Identification of a crystal with a target band gap among crystals of space group P3m1

A crystal with a band gap of 1.39 eV, within 0.05 eV, was searched for among 12 crystals of space group P3m1. To this end, the band gap was computed with GPAW, using HSE06@PBE, for one candidate at a time. All calculations were performed on geometries previously relaxed with r2SCAN+D3(BJ). The table below summarizes the mean atomic mass of the candidates, which was known prior to the search.

```
candidate    mean atomic mass (u)
GaInS2                         62
SnPBr                          77
GaInTe2                       110
MoSeS                          69
Mo2TeS3                        69
In2SeS                         85
AlGaTe2                        88
HfSnS4                         71
GaTlS2                         85
GaIn3Te4                      116
Ga2SeS                         63
GaBi5Te5Se4                   138
```

Among crystals of space group P3m1, a higher mean atomic mass has been found in earlier results to go mostly with a smaller band gap, and the selection was guided accordingly. The calculation for GaTlS2, chosen as the first candidate, yielded 1.12 eV. The result lay below the target. Accordingly, a candidate with a lower mean atomic mass was selected, namely HfSnS4 (71 u), which gave 2.05 eV. Since the value exceeded the target, SnPBr, with a higher mean atomic mass of 77 u, was calculated next, yielding 1.27 eV. The search did not yield the wanted crystal. According to the rule followed and the results collected, its mean atomic mass should lie between 71 u and 77 u. No candidate that remains untried has a mean atomic mass in this interval. The closest result was obtained for SnPBr, for which 1.27 eV was computed.